Control of the density of states near the Fermi level of WMoP2Br2 (P-6m2) through the pressure

Using PBE+D3(BJ) in GPAW, we searched for the pressure at which WMoP2Br2 (P-6m2) has a density of states near the Fermi level of 0.88 states/eV per atom, within 0.01 states/eV per atom. Only 0, 1, 2 and 4 GPa are available as settings for the runs.

A first calculation at 0 GPa yields 0.92 states/eV per atom. An extreme setting was tried first. It gave a value that was too high, which left settings on one side only. The second run, with 2 GPa, gave 0.87 states/eV per atom. The target was 0.88 states/eV per atom, and this result is within the tolerance. The search ended after two runs. An interpolation between the runs places exactly 0.88 states/eV per atom at about 1.60 GPa.